At which share of Sn replaced by Hf does the lattice parameter a of Sn2SeS3 (single layer) reach 7.4809 Å, within 0.0010 Å? Calculations with PBE in the unnamed code are used to answer this. Calculations are available at 0, 25, 50, 75 and 100 % and at no other settings.

The search opens with a run at 75 %, which gives 7.4183 Å.

Because one result cannot indicate the direction, and this one lies below the target, a second point at 50 % is calculated. It comes out at 7.4322 Å.

Moving the same way as before, but further, the next run at 25 % gives 7.4813 Å.

With this result inside the tolerance, the search stops here, having taken three runs.

An interpolation between the runs places the exact value of 7.4809 Å at about 25.2 %.